Target: a lattice parameter c of 8.229 Å ± 0.010 Å for Ba2TiPbO6 (P4/mmm). Parameter varied: pressure. Method: PBE, the unnamed code. Calculations can be carried out at the following settings only: 0, 5, 10 and 15 GPa.

The first run is made at 0 GPa and gives 8.339 Å. At this stage the result is too high, and pressure usually shortens the lattice parameters. Setting 10 GPa is therefore run next. It gives 8.150 Å. On a linear estimate the target lies at about 5.8 GPa. Of the settings available, 5 GPa is nearest. It gives 8.234 Å. The value is within the tolerance, which ends the search after three runs.